Among 12 crystals of space group F-43m, we looked for a degree of spin polarisation near the Fermi level of 85 % to within 4 %, calculating one candidate at a time with r2SCAN in VASP. All calculations started from structures that had been relaxed with PBEsol. For each candidate, the mean atomic mass was known beforehand:

| candidate | mean atomic mass (u) |
|---|---|
| MnFeCoGe | 60.6 |
| AlCo4W | 74.4 |
| AlCu2Mo | 62.5 |
| AlCoNiRu | 61.4 |
| RbKRhF6 | 37.9 |
| TiCo4W | 77.9 |
| LaGdAu4 | 180.7 |
| ErYInCd | 120.8 |
| FeCoNi2 | 58.0 |
| VAlFeCo | 48.2 |
| HfCoNiRu | 99.3 |
| YNbFe4 | 67.5 |

We used a trend from earlier results for crystals of space group F-43m: those with a higher mean atomic mass mostly have a lower degree of spin polarisation near the Fermi level.

For YNbFe4, the first candidate, the result was 1 %. Too low. The next candidate, RbKRhF6, had a lower mean atomic mass of 37.9 u and came out at 100 %. The last two results, on a straight line, pointed to a mean atomic mass of about 42.4 u. Among those left, VAlFeCo (48.2 u) was nearest. Its result was 93 %. A linear estimate gave about 60.0 u for the mean atomic mass. The closest candidate left was MnFeCoGe, with 60.6 u, and it came out at 83 %. This was the crystal we were looking for, so the search ended after four runs.